# Adjusting pressure to reach a specified minimum direct gap in CaMgSO (R3m)

At which pressure does the minimum direct gap of CaMgSO (R3m) reach 2.298 eV, within 0.010 eV? Calculations with PBE in SIESTA 5.4.2 are used to find it. Calculations are limited to 0, 2.5, 5 and 7.5 GPa.

At 0 GPa, the result is 2.099 eV. The value from the first run, taken at a range limit, is under the target. The search continues on the one open side with 5 GPa, which gives 2.234 eV. From the last two runs, a linear estimate gives roughly 7.4 GPa. The closest setting that can be used is 7.5 GPa. It yields 2.295 eV. That meets the target of 2.298 eV. Search complete.